For SrS (rock salt), the biaxial strain in the (001) plane is sought that gives an in-plane stress of 1.22 GPa to within 0.10 GPa. Each setting is evaluated with SevenNet-0 in SevenNet. Calculations are available only at -1.5, -0.75, +0.75 and +1.5 %, so the question can be answered only for these settings.

The first run, at +0.75 %, gives 0.80 GPa.

Given that more stretching needs more tensile stress, and that the present value is too low, the setting +1.5 % follows. Its result is 1.52 GPa.

The target 1.22 GPa falls between the results for +0.75 % and +1.5 %, which are adjacent settings. Both miss the tolerance. Closest: +1.5 %, at 1.52 GPa. A straight line between the two results crosses the target near +1.19 %.